Using HSE06@PBE in GPAW, I searched for the biaxial strain in the (001) plane at which the calculated minimum direct gap of SrCl2 (fluorite) equals 6.55 eV to within 0.02 eV. The crystal structures were relaxed beforehand with PBEsol. Calculations can be carried out only at the following settings: -4.5, -3, -1.5 and 0 %.

My first run used 0 % and gave a value of 6.85 eV. Starting from an extreme setting gave a value that was too high. With every remaining setting on one side, -3 % was tried next, and the result was 6.67 eV. A linear estimate from the last two runs places the target near -5.0 %. I therefore ran at -4.5 %, the closest setting available, and obtained 6.54 eV. This lies within the tolerance around the target of 6.55 eV, so I ended the search after three runs.